The question is at which pressure the lattice parameter c of AlBP2 (P-4m2) reaches 5.1957 Å, within 0.0080 Å. It is answered by PBE+D3(BJ) calculations in CP2K. No settings other than 0, 5, 10, 15 and 20 GPa are accessible for the runs.

At 5 GPa, a value of 5.1421 Å is found in the first run. Because pressure usually shortens the lattice parameters, a value that is too low indicates on which side the next setting should lie. The setting 0 GPa was taken and yielded 5.1932 Å. The result lies close enough to the target, and no further runs are needed. In total, two runs were made.